Matching a prescribed minimum direct gap within crystals with the antifluorite structure

This section identifies which of 8 crystals with the antifluorite structure has a minimum direct gap of 2.3 eV, within 0.1 eV. The minimum direct gap is calculated for one candidate at a time with PBE in FLEUR. All structures had been relaxed with r2SCAN prior to the calculations reported here. The following table gives the known mean atomic mass of every candidate.

| candidate | mean atomic mass (u) |
|---|---|
| Li2Te | 47.16 |
| Na2Se | 41.65 |
| Be2C | 10.01 |
| Na2S | 26.01 |
| Ca2Si | 36.08 |
| K2Se | 52.39 |
| Rb2Se | 83.30 |
| Li2Se | 30.95 |

The choice of candidates rests on a trend seen in earlier results for crystals with the antifluorite structure, where a higher mean atomic mass mostly comes with a smaller minimum direct gap.

Calculated first, Na2S has a minimum direct gap of 2.5 eV. The value lies above the target. The search therefore moves to Li2Se, with a higher mean atomic mass of 30.95 u, and obtains 3.4 eV. For Li2Se, the value departs from the target rather than approaching it. The mean atomic mass thus accounts for only part of the variation, and further candidates are needed. A result above the target calls for a crystal with a higher mean atomic mass. The next candidate, K2Se (52.39 u), gives 2.3 eV. The result matches the target of 2.3 eV within the tolerance, so this is the crystal that was looked for.